### Which of the crystals with the rock-salt structure has the wanted minimum direct gap

Here's a search through 12 crystals with the rock-salt structure for a minimum direct gap of 4.305 eV (tolerance 0.300 eV). Each minimum direct gap is a GLLB-SC calculation in GPAW, done one candidate at a time. Before these calculations, the structures had been relaxed with PBEsol, which is another method. These are the candidates, along with their mean atomic mass, which is already known:

```json
[
  {"candidate": "CsF", "mean atomic mass (u)": 75.95},
  {"candidate": "BaSe", "mean atomic mass (u)": 108.15},
  {"candidate": "BaO", "mean atomic mass (u)": 76.66},
  {"candidate": "NaCl", "mean atomic mass (u)": 29.22},
  {"candidate": "CsI", "mean atomic mass (u)": 129.91},
  {"candidate": "RbCl", "mean atomic mass (u)": 60.46},
  {"candidate": "NaBr", "mean atomic mass (u)": 51.45},
  {"candidate": "NaF", "mean atomic mass (u)": 20.99},
  {"candidate": "TlBr", "mean atomic mass (u)": 142.14},
  {"candidate": "NaI", "mean atomic mass (u)": 74.95},
  {"candidate": "LiCl", "mean atomic mass (u)": 21.20},
  {"candidate": "CaSe", "mean atomic mass (u)": 59.52}
]
```

For crystals with the rock-salt structure, earlier results suggest that those with a higher mean atomic mass mostly have a smaller minimum direct gap. That helps narrow down which candidate to try.

I started with NaI, which gives 6.750 eV. Since the result is above the target, I picked a crystal with a higher mean atomic mass, BaSe with 108.15 u, and got 4.128 eV. This one meets the target of 4.305 eV, so the search ends here after two runs.